For TaNbO5 (Pmc2_1), the biaxial strain in the (010) plane is to be found at which the band gap equals 4.586 eV to within 0.006 eV. The question is answered by calculations with HSE06@PBE, using GPAW. The structures used here were obtained beforehand by relaxation with LDA. No settings other than -1, 0, +1 and +2 % were considered in the calculations.

The value obtained in the first run, at 0 %, is 4.659 eV.

As the value is too high and a single run gives no direction, a further run at +2 % is required. It gives 4.585 eV.

This value lies within the tolerance, so the search was concluded after two runs.